For AuHO2 (single layer), the strain along a shortest lattice vector under uniaxial stress was sought at which the calculated band gap equals 1.33 eV within 0.01 eV. All runs used PBE in GPAW. At -0.75, 0, +0.75 and +1.5 %, and at no other setting, runs could be performed.

The first run, at +1.5 %, gives 1.19 eV. At the outermost setting the value already fell short of the target, which leaves settings on one side only. Of these, 0 % is run next, with a result of 1.29 eV.

A straight line through the last two runs reaches the target at about -0.60 %. The nearest available setting is -0.75 %, which gives 1.33 eV. Since this is within the tolerance, no further runs are needed, and the search is complete after three runs.

Below, the complete set of runs described in this section is given in the sequence in which they were made.

| strain (%) | band gap (eV) |
|---|---|
| 1.5 | 1.19 |
| 0 | 1.29 |
| -0.75 | 1.33 |